To identify which of 15 crystals that contain germanium reaches a band gap of 0.793 eV, within 0.040 eV, the candidates are calculated in turn with HSE06 in VASP. The geometries were taken from an earlier relaxation with r2SCAN+rVV10.

Each candidate is listed below with its mean atomic mass, known in advance.

| candidate | structure | mean atomic mass (u) |
|---|---|---|
| GeSn2Se3S3 | Cm | 71.5 |
| GeS | Pnma | 52.3 |
| Ge4SnTe4Se | R3m | 99.9 |
| Ge2TeSe | Pmn2_1 | 88.0 |
| GeTe | P3m1 | 100.1 |
| GeBi2Se4 | R3m | 115.2 |
| Sc4GeTe7 | P-3m1 | 95.5 |
| GeBi3SbSe7 | P3m1 | 114.5 |
| Sc2Ge2Te5 | P-3m1 | 97.0 |
| GeSnO2 | I4mm | 55.8 |
| ScGe2BiTe5 | R3m | 115.2 |
| GeSiC2 | R3m | 31.2 |
| InGe2SbSe5 | P3m1 | 86.3 |
| Lu2Ge2O5 | P-3m1 | 63.9 |
| PdGeTe3 | C2/m | 112.4 |

Among crystals that contain germanium, a smaller band gap is mostly seen where the mean atomic mass is higher, according to earlier results. This guides the selection. For GeTe, taken first, the band gap is found to be 0.000 eV. The result falls short of the target, and a candidate with a lower mean atomic mass is therefore chosen, namely GeSnO2 (55.8 u). It yields 0.912 eV. The last two results, joined by a straight line, suggest a mean atomic mass of about 61.6 u. Among those left, Lu2Ge2O5 (63.9 u) is closest, and it gives 1.289 eV. With Lu2Ge2O5, the search moves away from the target despite the rule of thumb, indicating that the mean atomic mass is not all that counts. Further candidates are considered. Since the target has been exceeded, Ge2TeSe is chosen for its higher mean atomic mass of 88.0 u, and it gives 0.795 eV. The crystal sought is thus found after four runs.